Among 12 films that contain nickel, we look for a maximum atomic spin moment of 4.1 μB. A deviation of up to 0.1 μB is accepted. Candidates are calculated one by one with PBEsol, using SIESTA. Geometry: relaxed with PBE before the calculations shown here.

The table lists the density of states near the Fermi level for each candidate. These values come from earlier calculations.

```
candidate	crystal structure	film	DOS within 0.2 eV of the Fermi level (states/eV per atom)
MnFeCoNi(110)	P4mm	8.2 Å	0.70
MnInNi2(110)	Heusler	6.4 Å	0.74
Fe2NiRu(110)	P4/mmm	4.2 Å	1.41
MnNiSb(110)	half-Heusler	8.3 Å	0.34
BaCoNiAs2(100)	I-4m2	4.0 Å	0.78
Ni3Pt2Si(110)	–	12 Å, Si at the surface	1.19
FeNi6Pt(111)	–	8 Å, Fe at the surface	1.43
Fe2Ni2Ru(0001)	–	8 Å, Ru at the surface	1.11
Mn4Al6Co5Ni5(110)	–	10 Å, Mn at the surface	0.67
Fe3Ni3Pt2(111)	–	9 Å, Ni at the surface	0.98
Fe2Co2NiPt(110)	P4/mmm	6.1 Å	0.95
FeNi3(100)	I4/mmm	7.1 Å	1.16
```

We use a trend from earlier results. In films that contain nickel, the maximum atomic spin moment is mostly smaller when the density of states near the Fermi level is higher.

We start with MnFeCoNi(110). The result is 3.8 μB. Below the target. Next candidate: Mn4Al6Co5Ni5(110), with a lower density of states near the Fermi level of 0.67 states/eV per atom. Result: 3.6 μB. This is further from the target, not closer. So density of states near the Fermi level does not explain everything. The search continues after Mn4Al6Co5Ni5(110). Since the result is too low, we choose a crystal with a lower density of states near the Fermi level. This is MnNiSb(110), at 0.34 states/eV per atom. Its result is 4.1 μB. So this is the crystal we were looking for.